**A set minimum direct gap sought among crystals of three elements**

Calculations with optB86b-vdW in VASP 6.6.1 were run on 13 crystals of three elements, one at a time, to find one whose minimum direct gap reached 1.48 eV within 0.03 eV. The crystal structures had been relaxed with r2SCAN+D3(BJ) before these calculations.

Before the runs, the mean atomic mass of all candidates was available, as follows.

<table>
<tr><th>candidate</th><th>mean atomic mass (u)</th></tr>
<tr><td>Ga2TeSe (Cm)</td><td>86.50</td></tr>
<tr><td>Al4Se3S3 (P2/m)</td><td>44.10</td></tr>
<tr><td>MoSeS (P-6m2)</td><td>68.99</td></tr>
<tr><td>C4S3Cl4 (P-1)</td><td>26.00</td></tr>
<tr><td>HgPbTe2 (R3m)</td><td>165.75</td></tr>
<tr><td>Mo3TeSe5 (Cm)</td><td>90.03</td></tr>
<tr><td>MoTeSe (R3m)</td><td>100.84</td></tr>
<tr><td>H4C8N (P-1)</td><td>8.78</td></tr>
<tr><td>WMo3S8 (Pmm2)</td><td>60.68</td></tr>
<tr><td>C8NCl4 (P-1)</td><td>19.38</td></tr>
<tr><td>HfPtS4 (P2/m)</td><td>83.64</td></tr>
<tr><td>Mo2SeS3 (P-3m1)</td><td>61.18</td></tr>
<tr><td>GaInTe2 (P6_3mc)</td><td>109.94</td></tr>
</table>

Previous results for crystals of three elements had shown that the minimum direct gap was mostly smaller where the mean atomic mass was higher. This was used to pick candidates.

The first crystal calculated was GaInTe2, with a result of 0.21 eV. Too low, so a crystal with a lower mean atomic mass was taken next: H4C8N (mean atomic mass 8.78 u). It gave 1.48 eV. The value fell within the tolerance, so the search ended with this crystal.